# The biaxial strain in the (0001) plane that gives MoSeS (P6_3mc) a chosen mean nearest-neighbour distance

At what biaxial strain in the (0001) plane does the mean nearest-neighbour distance of MoSeS (P6_3mc) come to 2.467 Å, within a tolerance of 0.001 Å? Calculations with MACE-MPA-0+D3(BJ) in MACE 0.3.16 are used to find out. Calculations for this entry are available only at 0, +0.8, +1.6 and +2.4 %.

A first calculation at 0 % returns 2.451 Å. The value so far is too low, and since stretching a crystal usually moves its atoms apart, the next setting to try is +1.6 %, which gives 2.461 Å. A straight line through the last two runs reaches the target at about +2.56 %. The nearest available setting is +2.4 %, which gives 2.466 Å. This result lies within the tolerance, and the search ends.

For reference, every run mentioned so far appears below, in the sequence in which it was performed.

```
strain (%)	mean nearest-neighbour distance (Å)
0	2.451
1.6	2.461
2.4	2.466
```